Here we look for the pressure at which the minimum direct gap of TiSnPb2O6 (P4/mmm) equals 2.28 eV, within 0.01 eV, based on PBEsol calculations in VASP 6.6.1. Runs are available only at the following settings: 0, 3, 6, 9 and 12 GPa.

A first run at 9 GPa yields 2.42 eV. Too high so far. To find out which way to move, a second run is done at 3 GPa, with a result of 2.34 eV.

A straight line through the last two runs reaches the target at about -1.5 GPa. The nearest available setting is 0 GPa, which gives 2.28 eV. That is within the tolerance, so the search ends here.